Looking among crystals that contain hafnium for a given formation energy

Among 11 crystals that contain hafnium, I want the one whose formation energy comes to -2.322 eV/atom within 0.080 eV/atom. The formation energy is calculated with PBEsol in VASP, candidate by candidate.

The mean nearest-neighbour distance of every candidate is known from earlier calculations. I list them here.

| candidate | structure | mean nearest-neighbour distance (Å) |
|---|---|---|
| Hf2N2O | P2/c | 2.0755 |
| Cs4HfGeCl12 | R-3m | 2.6511 |
| HfPd | CsCl type | 2.8396 |
| ZrHfTa2S8 | P422 | 2.4189 |
| HfTi3S8 | C2/m | 2.3796 |
| Zr2Hf2CN3 | Imm2 | 2.2513 |
| MgHfO3 | C2/m | 1.9610 |
| Hf5Al2C3 | R-3m | 2.3903 |
| HfSnO4 | P2_12_12 | 2.0301 |
| HfNi4W | C2/m | 2.5060 |
| HfMo4CN4 | Imm2 | 2.1345 |

I go by a trend from earlier results for crystals that contain hafnium: the ones with a larger mean nearest-neighbour distance mostly also have a higher formation energy.

For HfMo4CN4, the first candidate, the formation energy is -0.607 eV/atom. That is above the target. I move to a smaller mean nearest-neighbour distance and take MgHfO3 (1.9610 Å), which gives -3.241 eV/atom. The linear estimate from the last two results is a mean nearest-neighbour distance of roughly 2.0215 Å. The closest remaining candidate is HfSnO4, at 2.0301 Å. Result: -2.689 eV/atom. Linear estimate: a mean nearest-neighbour distance of about 2.0760 Å. Among the remaining crystals Hf2N2O comes closest at 2.0755 Å. It gives -2.297 eV/atom. It matches -2.322 eV/atom within the tolerance, so this is the crystal I wanted.